## Reaching a chosen lattice parameter a in PbS (Cmcm) by adjusting the pressure

For PbS (Cmcm), the pressure giving a lattice parameter a of 3.9842 Å within 0.0070 Å is sought through r2SCAN+rVV10 calculations in VASP 6.6.1. Runs are available at 0, 2, 4, 6 and 8 GPa and at no intermediate values.

At 0 GPa, the initial calculation yields 4.1342 Å. Physical reasoning sets the next step: pressure usually shortens the lattice parameters. As the value is too high, the search continues at 2 GPa and obtains 4.0793 Å. Linear estimation from the last two points suggests about 5.5 GPa, so 6 GPa is run next, yielding 3.9964 Å. The last step went the right way but not far enough, so 8 GPa is next. It gives 3.9625 Å. For the target of 3.9842 Å, the two neighbouring settings 6 GPa and 8 GPa give results on either side, both outside the tolerance. Closest among them is 6 GPa, with 3.9964 Å. Drawing a straight line between the two results gives about 6.7 GPa.